Search over biaxial strain in the (001) plane for a target density of Ba2ZrTiO6 (Pmm2)

The task is to find the biaxial strain in the (001) plane at which the density of Ba2ZrTiO6 (Pmm2) reaches 6.112 g/cm³, within 0.010 g/cm³. This is determined by calculations with LDA in VASP. Only the settings 0, +1, +2 and +3 % can be run.

A first calculation at +1 % yields 6.190 g/cm³. So far the value is too high. It is known that stretching a crystal usually lowers its density. The next setting is therefore +2 %, which gives 6.108 g/cm³. Result: +2 %, with 6.108 g/cm³. The target of 6.112 g/cm³ is met after two runs. For exactly 6.112 g/cm³, interpolation between the runs gives a setting of about +1.95 %.